For Mg2TeS (Cm), the band gap depends on the thickness of a film with (010) faces. The aim is a band gap of 3.12 eV, within 0.03 eV. We calculate it with HSE06 in VASP. The crystal structures had been relaxed beforehand with PBE. Only the settings 4.3, 6.5, 8.7 and 10.8 Å can be computed. Values between them are not available.

A first calculation at 8.7 Å yields 3.20 eV.

This is too high. One run does not show which way to go. A second run is therefore made at 10.8 Å. It gives 3.12 eV.

This is within the tolerance. No further run is needed.